# Searching crystals that contain antimony for a chosen effective hole mass

This search goes through 14 crystals that contain antimony to find one with an effective hole mass of 0.21 mₑ, within 0.01 mₑ. The effective hole mass is calculated with mBJ in VASP 6.6.1, one candidate at a time. Before these calculations, the crystal structures had been relaxed with PBEsol.

Earlier calculations give the minimum direct gap of each candidate, listed in the table below.

```
candidate   structure  minimum direct gap (eV)
AlGaInSb3        P3m1                     0.51
AlGa3SbAs3         Pm                     0.70
Hf2TlSbO6        Amm2                     3.58
Al5GaSb4P2         Cm                     1.10
Al3GaSb4         P3m1                     1.05
Li4CuAuSb2        R3m                     0.37
AlGa2InSb4         Cm                     0.59
In4SbAs2P        Pmm2                     0.40
B3SbAsP          P3m1                     2.00
Ga4SbAs2P       P-42m                     1.02
GaIn3Sb3As         Cm                     0.38
In3SbP2         I-4m2                     0.73
Ge2BiSbS5          Cm                     0.46
CaMg2Sb2        P-3m1                     1.96
```

For crystals that contain antimony, earlier results show a common pattern: when the minimum direct gap is larger, the effective hole mass is mostly larger as well. Let's use that to pick candidates.

To start, we calculate CaMg2Sb2 and obtain 0.27 mₑ. Because the result is too high, we choose Al5GaSb4P2, whose minimum direct gap of 1.10 eV is smaller. Its result is 0.32 mₑ. Here Al5GaSb4P2 breaks the rule of thumb, since its result lies further from the target. This shows that minimum direct gap is not everything, so we keep searching. Because the result is too high, we choose AlGa2InSb4, whose minimum direct gap of 0.59 eV is smaller. Its result is 0.13 mₑ. A straight line through the last two results puts the target at a minimum direct gap of about 0.80 eV. Among the crystals left, In3SbP2 comes nearest (0.73 eV), and it gives 0.17 mₑ. This is too low, so a crystal with a larger minimum direct gap is taken next: Ga4SbAs2P, with 1.02 eV. It gives 0.18 mₑ. Because the result is too low, we choose Al3GaSb4, whose minimum direct gap of 1.05 eV is larger. Its result is 0.22 mₑ. Here we have found the crystal we wanted, after six runs.